Using r2SCAN0 in VASP, we look for the biaxial strain in the (010) plane that brings the minimum direct gap of V2ZnO6 (C2/m) to 4.79 eV, allowing a tolerance of 0.01 eV. The crystal structures entering these calculations had been relaxed with r2SCAN in a prior step. No settings other than -3, -1.5, 0, +1.5 and +3 % were considered in the runs.

The search opens with a run at 0 %, which gives 4.65 eV. Being below the target, this result calls for a second run to fix the direction. At +3 %, the value is 4.80 eV. With the result now inside the tolerance, the search ends. It required two runs in all. Between the calculated points, exactly 4.79 eV corresponds to roughly +2.80 %.